Selecting from point defects in crystals that contain indium by maximum gap near the Fermi level

Which of 8 point defects in crystals that contain indium has a maximum gap near the Fermi level of 1.6 eV, within 0.1 eV? The maximum gap near the Fermi level is calculated with r2SCAN+D3(BJ) in the unnamed plane-wave code, one candidate at a time. Earlier calculations give the following distance to the site's neighbours for the candidates.

```
candidate	crystal structure	defect	mean distance to neighbours (Å)
Mg2InSbN4	Pmn2_1	Ge-doped, cell of 32 atoms	1.87
In2O3	R-3c	Si-doped, cell of 30 atoms	2.14
InCuTe2	I-42d	S-doped, cell of 32 atoms	2.43
GaIn3TeSe3	P3m1	S-doped, cell of 32 atoms	2.52
InSiTe3	P-31m	Bi-doped, cell of 30 atoms	2.65
InSe	P6_3/mmc	Nb-doped, cell of 32 atoms	2.61
In2Ag2Se3S	C2	Cl-doped, cell of 32 atoms	2.80
Ga3InTe2Se2	P3m1	Al-doped, cell of 32 atoms	2.46
```

Guide for point defects in crystals that contain indium, from earlier results: a larger distance to the site's neighbours mostly comes with a smaller maximum gap near the Fermi level.

1. The search starts with S-doped InCuTe2, which gives 0.4 eV.
2. Too low, so next is Ge-doped Mg2InSbN4, with its smaller distance to the site's neighbours (1.87 Å). It comes out at 1.6 eV.

The match to 1.6 eV identifies this crystal as the one sought. Two runs were made in all.